For Zr2HfSe3S3 (P3m1), the strain along [11-20] under uniaxial stress is sought at which the minimum direct gap comes to 1.40 eV within 0.02 eV. The runs use r2SCAN+D3(BJ) in VASP. Calculations are available only at the following settings: -4.5, -3, -1.5 and 0 %.

A first run is made at -4.5 %. It gives 1.07 eV.

Because the first setting lay at the limit of the range and the value came out too low, only one side is left to search. The run at -3 % gives 1.24 eV.

A straight line through the two latest runs gives about -1.6 %. Rounded to the nearest setting, -1.5 %, the run yields 1.40 eV.

The result meets the target of 1.40 eV within the tolerance, so no further run is needed. The search took three runs.

The table lists each of these runs in sequence.

```
strain (%),minimum direct gap (eV)
-4.5,1.07
-3,1.24
-1.5,1.40
```